This page records a search for the biaxial strain in the (11-20) plane that gives GaInAsN (P3m1) a mean nearest-neighbour distance of 2.1331 Å, within 0.0007 Å. All runs were made with PBEsol in VASP. The runs are restricted to -1, -0.5, 0, +0.5 and +1 %.

The search is started at -1 %, where 2.1218 Å results. Because stretching a crystal usually moves its atoms apart, a value that is too low indicates on which side the next setting should lie. The setting 0 % was taken and yielded 2.1307 Å.

The last two runs are joined by a straight line, which meets the target at about +0.27 %. The nearest setting, +0.5 %, gives 2.1334 Å. The target of 2.1331 Å is reached within the tolerance. No further settings were tried.